The target is a minimum direct gap of 3.77 eV for Mg2ZnO3 (P-3m1), within 0.01 eV. The setting to vary is the biaxial strain in the (0001) plane. Each run uses PBEsol+U in Quantum ESPRESSO 7.5. All structures had been relaxed with LDA before this step. The available settings are -2, -1, 0, +1 and +2 %. No others can be used.

At 0 %, the first run yields 3.70 eV. This is too low. One run does not show which way to go. A second run at −2 % gives 3.82 eV.

A linear estimate puts the target at about −1.2 %. The closest setting we can use is −1 %. This yields 3.77 eV. This is within the tolerance. The search ends.